# Selecting from crystals with the rock-salt structure by density

Among 14 crystals with the rock-salt structure, we look for one whose density is 6.31 g/cm³, allowing 0.40 g/cm³. Each candidate's density is calculated in turn using revPBE+D4 in the unnamed code.

Each candidate's mean atomic mass is known already. These values are listed below.

| candidate | mean atomic mass (u) |
|---|---|
| AlN | 20.49 |
| MnS | 43.50 |
| MgS | 28.18 |
| HfC | 95.25 |
| SnS | 75.38 |
| NiO | 37.35 |
| TaN | 97.48 |
| FeO | 35.92 |
| GeSe | 75.80 |
| TiC | 29.94 |
| YSb | 105.33 |
| ScAs | 59.94 |
| SnSb | 120.23 |
| WC | 97.93 |

To decide which candidate to try, we rely on earlier results for crystals with the rock-salt structure, in which those with a higher mean atomic mass mostly also have a higher density.

1. For the first candidate, AlN, the calculation gives 4.21 g/cm³.
2. That is too low, so the next candidate should have a higher mean atomic mass: NiO, with 37.35 u, which gives 6.75 g/cm³.
3. A linear estimate based on the last two results gives a mean atomic mass of about 34.43 u, and FeO, with 35.92 u, is closest among the remaining candidates. Its result is 6.06 g/cm³.

We have therefore found the crystal in question and can stop here.